We calculate the elastic constant C33 of Si3Ge3N8 (R-3m) with PET-OMAD-S in UPET 0.3.1 at several values of the share of Si replaced by Sn, and stop when it reaches 422 GPa within 10 GPa. At present the workflow accepts just the settings 0, 33.3, 66.7 and 100 %.

Our first run uses 33.3 % and returns 517 GPa. Too high so far. To learn which way to go, we add a run at 66.7 %, which gives 513 GPa. Still short of the target, we push further to 100 %, which gives 429 GPa. The value is close enough to 422 GPa, so no further runs follow.